**Tuning the minimum direct gap of Li2TiSiO5 (P4/nmm) by biaxial strain in the (001) plane**

The aim was to find the biaxial strain in the (001) plane at which the minimum direct gap of Li2TiSiO5 (P4/nmm) reached 3.636 eV, within 0.004 eV. This was done with PBEsol calculations in VASP 6.6.1. Runs could be performed only at -0.75, 0, +0.75 and +1.5 %.

The search began at 0 %, which gave 3.666 eV. The value was too high. Since one run alone did not show which way to go, a second run followed at +0.75 %, giving 3.638 eV. Since this fell within the tolerance, the search stopped after two runs.